Search over biaxial strain in the (001) plane for the target in-plane stress of W3MoTeSe7 (Pm)

At which biaxial strain in the (001) plane does the in-plane stress of W3MoTeSe7 (Pm) reach 2.829 GPa, within 0.600 GPa? We answer this with PBE+D3(BJ) calculations in the unnamed code. Our setup supports runs at -3, -1.5, +1.5 and +3 % only.

The first run, at -1.5 %, gives -3.314 GPa.

Because more stretching needs more tensile stress, a result that is too low points to +1.5 % as the next setting. That run gives 2.995 GPa.

This value falls within the tolerance, and the search concludes.

Between the runs, exactly 2.829 GPa corresponds to about +1.42 % by interpolation.